Finding the biaxial strain in the (001) plane at which WP2 (Cmc2_1) has a given in-plane stress

The task is to find the biaxial strain in the (001) plane at which WP2 (Cmc2_1) has an in-plane stress of −10.364 GPa. A deviation of 0.900 GPa is allowed. Each run is a calculation with HISS, done in the unnamed code. The runs can be done at -2, -1, +1 and +2 %. No other settings are possible.

First, a run at +2 %. This gives 8.904 GPa. The value so far is too high. We know that more stretching needs more tensile stress. So the next setting is +1 %, on the side this points to. It gives 4.615 GPa. Draw a straight line through the last two results. It meets the target near −2.5 %. We run at −2 %, the closest setting. The result is −10.076 GPa. This meets the target of −10.364 GPa within the tolerance. The search took three runs.